Which pressure brings the volume per atom of NiSi (Pmmn) to 11.44 Å³, give or take 0.04 Å³? Runs with PBE in VASP settle it. The available runs cover 0, 4, 8 and 12 GPa and nothing in between.

Starting from 0 GPa, the calculation gives 11.70 Å³. It is known that pressure lowers the volume per atom. With the current value too high, the search moves to 8 GPa and obtains 11.20 Å³. A linear estimate based on the last two runs lands at about 4.2 GPa, so the next run uses 4 GPa, the nearest available setting. It gives 11.43 Å³. This is within tolerance, so 4 GPa is the answer, giving 11.43 Å³ after three runs.

For reference, the runs appear below in the sequence in which they were made.

\begin{tabular}{lr}
\hline
pressure (GPa) & volume per atom (Å³) \\
\hline
0 & 11.70 \\
8 & 11.20 \\
4 & 11.43 \\
\hline
\end{tabular}